Search over biaxial strain in the (0001) plane for a chosen volume per atom of WMoTe4 (P-6m2)

The question is which biaxial strain in the (0001) plane brings the volume per atom of WMoTe4 (P-6m2) to 24.267 Å³, within 0.100 Å³. Each run uses rev-vdW-DF2 in VASP. Only the settings -3, -1.5, 0, +1.5 and +3 % are available for runs.

The search starts at 0 % and gets 25.413 Å³. Because stretching a crystal usually gives it more volume, a value that is too high points to -3 %. That setting gives 24.281 Å³. The result lies within tolerance, and the search is complete after two runs.